**Screening crystals of two elements for a given electronic permittivity**

Among 15 crystals of two elements, which one has an electronic permittivity of 6.011, within 0.200? PBE+D3(BJ) calculations in Quantum ESPRESSO are run for one candidate at a time. Structures were relaxed with PBE before these calculations. The minimum direct gap of each candidate is known from earlier calculations. The table lists them.

\begin{tabular}{lrr}
\hline
candidate & structure & minimum direct gap (eV) \\
\hline
GaN & zinc blende & 1.6 \\
SiO2 & I4\_1/amd & 6.5 \\
SiO2 & P3\_221 & 6.0 \\
SiO2 & rutile & 5.1 \\
SiO2 & P6\_222 & 5.8 \\
SiC & zinc blende & 4.5 \\
NaCl & rock salt & 5.0 \\
AlN & wurtzite & 4.1 \\
SrCl2 & fluorite & 5.5 \\
CsBr & CsCl type & 4.3 \\
GaN & wurtzite & 1.7 \\
CsH & CsCl type & 2.8 \\
SiC & wurtzite & 4.0 \\
AlN & NiAs type & 4.8 \\
CsI & CsCl type & 3.8 \\
\hline
\end{tabular}

For crystals of two elements, earlier results indicate that the electronic permittivity is mostly lower where the minimum direct gap is larger. The search uses this to decide which candidate to try.

1. First candidate: SrCl2, with 2.877.
2. Too low. Next is a crystal with a smaller minimum direct gap, CsH at 2.8 eV. Result: 3.557.
3. That is too low. So the next candidate has a smaller minimum direct gap: GaN (zinc blende), with 1.6 eV. It gives 6.109.

This is the one that was looked for, with the target of 6.011 met.